**Selecting from crystals of space group C2/m that contain oxygen by band gap**

This section describes a search among 9 crystals of space group C2/m that contain oxygen for a band gap of 1.8 eV, within a tolerance of 0.1 eV. Each candidate was calculated in turn with PBE as implemented in VASP. All structures were taken from an earlier relaxation with r2SCAN.

We list below the mean atomic mass of all candidates, which is known beforehand.

| candidate | mean atomic mass (u) |
|---|---|
| ZrHfGe2O8 | 45.25 |
| Mg4ZnO5 | 24.26 |
| LuScTi2O7 | 38.88 |
| Li3Al2GaO6 | 20.04 |
| ZrHfSi2O8 | 37.82 |
| TiRu3O8 | 39.92 |
| LaY5Nb2O14 | 45.15 |
| In2O3 | 55.53 |
| ZrHfTi2O8 | 41.12 |

In earlier results for crystals of space group C2/m that contain oxygen, the mean atomic mass and the band gap mostly move in opposite directions, so that a higher mean atomic mass goes with a smaller band gap. We use this to pick candidates.

The search begins with LuScTi2O7. Its band gap is 3.7 eV.

Too high a value calls for a higher mean atomic mass. The next candidate is ZrHfGe2O8, at 45.25 u, and it gives 2.1 eV.

Since the result is too high, we moved to a higher mean atomic mass and calculated In2O3 (55.53 u), obtaining 0.7 eV.

We ended the search at this point. Both the values obtained so far and the rule used to pick candidates indicate that the wanted crystal should have a mean atomic mass between 45.25 u and 55.53 u. No candidate left untried lies in this window. The nearest value came from ZrHfGe2O8 (2.1 eV).